## Matching a set longitudinal speed of sound within a group of crystals of four elements

Among 11 crystals of four elements, one with a longitudinal speed of sound of 5.6 km/s (tolerance 0.1 km/s) is sought. Each candidate is calculated in turn with SevenNet-l3i5 in SevenNet.

Known mean atomic mass of each candidate:

```
candidate          mean atomic mass (u)
NiPd3Si3Ge (Pm)                      67
Ta2Nb4HgSn (Pm)                     132
Ga2InAsP2 (Cm)                       65
SrZnTeO (Cmcm)                       74
Y4AlGaN6 (Cm)                        45
CoNiCu3Pt (P4mm)                     84
ZrHfNbN3 (I4mm)                      67
Mg2Zn3CdO6 (R3)                      38
ZrHf3Zn4O12 (R3)                     54
Ba2SrNb3O9 (Cmmm)                    52
Al3CoNiRu (P-3m1)                    50
```

Guide: for crystals of four elements, earlier results show a lower longitudinal speed of sound mostly where the mean atomic mass is higher. Y4AlGaN6 comes first and yields 5.9 km/s. Too high. Next is Ba2SrNb3O9, whose mean atomic mass is higher (52 u). Result: 6.6 km/s. Ba2SrNb3O9 contradicts the rule of thumb, moving away from the target. The mean atomic mass is not all that counts, and the search goes on. To come down, the search turns to a higher mean atomic mass: SrZnTeO (mean atomic mass 74 u) yields 3.7 km/s. A linear estimate places the target near a mean atomic mass of 60 u. Of the remaining candidates, Ga2InAsP2 (65 u) is closest and yields 4.9 km/s. A straight line through the last two results puts the target at a mean atomic mass of about 60 u. Nearest among those left is ZrHf3Zn4O12 (54 u), which gives 5.6 km/s. So this crystal is the one sought.